# Target density among crystals of space group P3m1

This page records a search among 8 crystals of space group P3m1 for a density of 9.1 g/cm³, with a tolerance of 0.2 g/cm³. Each candidate is calculated in turn with PET-OMat-S in UPET 0.3.1.

The mean atomic mass of all candidates is already available, as shown in the following table.

<table>
<tr><th>candidate</th><th>mean atomic mass (u)</th></tr>
<tr><td>InNi3AuBi</td><td>116.14</td></tr>
<tr><td>Cd4Se3S</td><td>89.83</td></tr>
<tr><td>Al5GaAs3N3</td><td>39.28</td></tr>
<tr><td>Al2BAs2P</td><td>40.93</td></tr>
<tr><td>CoNiCu2</td><td>61.18</td></tr>
<tr><td>In2Ag2Bi</td><td>130.87</td></tr>
<tr><td>In6Sb5As</td><td>114.39</td></tr>
<tr><td>NiCuAg</td><td>76.70</td></tr>
</table>

Earlier results for crystals of space group P3m1 show that those with a higher mean atomic mass mostly have a higher density, which guides the choice.

Starting with NiCuAg, the result is 9.5 g/cm³.

Too high, then, so we look for a lower mean atomic mass and pick Al2BAs2P (40.93 u). The result is 3.5 g/cm³.

This is below the target, so we move to a crystal with a higher mean atomic mass, namely CoNiCu2 (61.18 u), which gives 9.0 g/cm³.

That matches the target of 9.1 g/cm³, and the search stops after three runs.